The question is at which biaxial strain in the (001) plane the band gap of SrCl2 (fluorite) reaches 5.022 eV, to within 0.020 eV. We answer it by calculation with LDA in SIESTA. We should keep in mind that runs can only be made at the following settings: 0, +1, +2 and +3 %.

The first calculation is done at 0 %. It gives 5.337 eV. With the first run at one end of the range and its value too high, there is only one direction left to search. +1 % comes next and yields 5.186 eV. If we draw a straight line through the last two points, it meets the target near +2.1 %. We take +2 %, the closest setting we have, and obtain 5.021 eV. That meets the tolerance, and we can stop after three runs.